Among 14 crystals of three elements, a crystal with a volume per atom of 13.868 Å³ within 0.700 Å³ is sought. The candidates are calculated one after another with r2SCAN in the unnamed code. For all candidates the mean atomic mass is available beforehand, as given below.

```
candidate         structure  mean atomic mass (u)
Ti3NbO8                Cmmm                 30.37
HfSiC2                P-4m2                 57.65
Er3InN                Pm-3m                126.12
In4SbP3               P-43m                 84.25
ZrSi5Ge6               P3m1                 55.62
LuPO4              I4_1/amd                 44.99
BaTiSe3    cubic perovskite                 84.42
Si3Sn3N8               Imm2                 39.46
AlBAs2                 P3m1                 46.91
NiCu9Pt2               Cmmm                 85.06
Hf3CN2                P-3m1                 95.92
LaYN2                P4/mmm                 63.96
Zr3SnO8               I-42m                 43.36
Sc2GeTe4              I-4m2                 96.13
```

Earlier results for crystals of three elements show that those with a higher mean atomic mass mostly have a larger volume per atom. This trend was used to guide the choice of candidates.

The first crystal examined is Si3Sn3N8, and its volume per atom is 10.695 Å³. The value is too low, and ZrSi5Ge6, having a higher mean atomic mass of 55.62 u, is therefore examined. It gives 22.579 Å³. From a straight line through the last two points, the target is expected near a mean atomic mass of 43.77 u. Among those remaining, Zr3SnO8 (43.36 u) is nearest, and its calculation gives 11.398 Å³. A straight line through the last two results places the target at a mean atomic mass of about 46.07 u. Of the remaining candidates, AlBAs2 comes nearest (46.91 u) and gives 18.161 Å³. The value is too high, and LuPO4, having a lower mean atomic mass of 44.99 u, is therefore examined. It gives 11.460 Å³. After five runs, the search was concluded without a match. A mean atomic mass between 44.99 u and 46.91 u is indicated for the sought crystal by the guiding rule and the data collected, but no untried candidate lies within that range. The nearest result was that of LuPO4, 11.460 Å³.